# Selecting a crystal from crystals that contain magnesium by its effective hole mass

Goal: one of 10 crystals that contain magnesium with an effective hole mass of 0.30 mₑ, within 0.02 mₑ. Candidates are calculated singly with PBEsol in the unnamed code. For each candidate, the band gap from earlier calculations is:

```json
[
  {"candidate": "MgCd5Se3S3 (P3m1)", "band gap (eV)": 0.682},
  {"candidate": "Mg3SiGe2P3N3 (P31m)", "band gap (eV)": 1.417},
  {"candidate": "Mg3Zn2CdSe3S3 (P31m)", "band gap (eV)": 1.736},
  {"candidate": "MgZnCd2Se4 (Amm2)", "band gap (eV)": 0.972},
  {"candidate": "Ca2LiMg2B3N6 (Fmmm)", "band gap (eV)": 1.968},
  {"candidate": "Sr2MgB2Se6 (C2/m)", "band gap (eV)": 0.977},
  {"candidate": "MgPb2S3 (P-3m1)", "band gap (eV)": 0.320},
  {"candidate": "Mg2GaAgTe4 (I-42m)", "band gap (eV)": 1.182},
  {"candidate": "Ba2MgS3 (P-3m1)", "band gap (eV)": 1.865},
  {"candidate": "Mg2SiGeO6 (R3)", "band gap (eV)": 4.657}
]
```

I choose the next candidate using a trend seen earlier for crystals that contain magnesium: where the band gap is larger, the effective hole mass is mostly larger as well.

1. First I calculate Sr2MgB2Se6 and get 0.50 mₑ.
2. Too high, so I move to a smaller band gap and pick MgCd5Se3S3 (0.682 eV). The result is 0.30 mₑ.

The result lies within the tolerance, so this crystal is the one sought.